Selecting a crystal by effective electron mass from among crystals of space group C2

Target: an effective electron mass of 0.67 mₑ, within 0.02 mₑ, among 9 crystals of space group C2. Candidates are calculated sequentially with PBEsol in Quantum ESPRESSO 7.5. The band gap of each candidate is known from earlier calculations and is listed below.

```
candidate	band gap (eV)
ZrHfSn2Se8	0.8
AlAgAs2P2	0.9
NaLi2AgH8N4	2.2
Mg6TeSe3S2	2.3
K2Hg3Sn2S8	1.3
ZrSi2GeO8	4.4
Zn6Te5Se	1.1
Li4YTaO6	4.0
Si2GeSnO8	3.4
```

Among crystals of space group C2, a larger band gap has mostly gone with a larger effective electron mass in earlier results. The search uses this to decide which candidate to try.

1. The first candidate is Mg6TeSe3S2, with a calculated effective electron mass of 0.20 mₑ.
2. As the value falls short of the target, a crystal with a larger band gap is chosen next. This is ZrSi2GeO8, at 4.4 eV, and the result is 0.68 mₑ.

The search stops at ZrSi2GeO8, which gives 0.68 mₑ and so meets the target of 0.67 mₑ after two runs.